**Finding the biaxial strain in the (0001) plane that gives Ga8Se5S3 (P3m1) the density we want**

We want the biaxial strain in the (0001) plane at which the density of Ga8Se5S3 (P3m1) reaches 4.774 g/cm³, within 0.020 g/cm³, and we find it with PBE+D3(BJ) calculations in the unnamed code. Here the calculations cover -4.5, -3, -1.5 and 0 % and no other settings.

Running first at 0 %, we get 4.667 g/cm³. Right now we are too low. Here the physics helps: stretching a crystal usually lowers its density. That points us to -3 %, which gives 4.875 g/cm³. We take a linear estimate through the last two runs: about -1.5 %. The nearest available setting, -1.5 %, gives 4.767 g/cm³. This one lands close enough to 4.774 g/cm³, inside the tolerance, and the search ends.